At which biaxial strain in the (010) plane does the volume per atom of Si3GeSn4 (Pmm2) reach 27.022 Å³, within 0.090 Å³? We answer this with r2SCAN calculations in VASP. The available runs cover -2.4, -1.2, 0, +1.2 and +2.4 %, and no other settings.

Starting at 0 %, we obtain 27.452 Å³. We move to -1.2 %, since the value so far is too high and stretching a crystal usually gives it more volume. This run gives 26.973 Å³. That is close enough to the target of 27.022 Å³, and we stop after two runs.